Runs with PBE+D3(BJ) in VASP determine at which biaxial strain in the (0001) plane the density of states near the Fermi level of NbMoTeSe3 (P3m1) equals 0.70 states/eV per atom, within 0.01 states/eV per atom. The search is limited to the settings -1.6, -0.8, 0, +0.8 and +1.6 %.

Starting at -1.6 %, the calculation gives 0.80 states/eV per atom.

An extreme setting gives the first value, and that value is too high. The search therefore continues on the one remaining side with 0 %, which returns 0.68 states/eV per atom.

Since the runs at -1.6 % and 0 % bracket the target, we try -0.8 % in between and obtain 0.74 states/eV per atom.

The target of 0.70 states/eV per atom lies between the results for -0.8 % and 0 %, which are neighbouring settings, but neither result falls within the tolerance. The closest is 0 %, with 0.68 states/eV per atom. A straight line between the two results reaches the target at about -0.27 %.

The runs described above appear below in the order in which they were carried out.

```json
[
  {"strain (%)": -1.6, "DOS within 0.2 eV of the Fermi level (states/eV per atom)": 0.80},
  {"strain (%)": 0, "DOS within 0.2 eV of the Fermi level (states/eV per atom)": 0.68},
  {"strain (%)": -0.8, "DOS within 0.2 eV of the Fermi level (states/eV per atom)": 0.74}
]
```